Crystals of space group P6/mmm screened by longitudinal speed of sound

Calculations with MACE-MPA-0 in MACE were made for one candidate after another, to find among 12 crystals of space group P6/mmm one with a longitudinal speed of sound of 4.275 km/s within 0.200 km/s. Values of the volume per atom, taken from earlier calculations, were available for all candidates and are listed below.

```
candidate  volume per atom (Å³)
ZrFe6Si6                  12.24
HoB2                      11.69
NdMn6Si6                  13.55
HfB2                       9.98
YSc3B8                    10.47
GaIr3Ge2                  17.12
Li2LaAl3                  19.42
CdRe3Ge2                  18.20
MnB2                       7.14
KMg9Co2                   23.84
GaCo3Ge2                  13.93
GaRh3Ge2                  16.84
```

Earlier results for crystals of space group P6/mmm had shown that those with a larger volume per atom mostly had a lower longitudinal speed of sound. This guided the choice of candidates.

1. The first candidate was ZrFe6Si6, with a longitudinal speed of sound of 6.933 km/s.
2. Since the value was above the target, the search moved to a larger volume per atom with Li2LaAl3, at 19.42 Å³, which gave 5.710 km/s.
3. This was too high, so a crystal with a larger volume per atom came next: KMg9Co2, with 23.84 Å³. It gave 4.317 km/s.

With this result, the crystal that had been sought was found after three runs.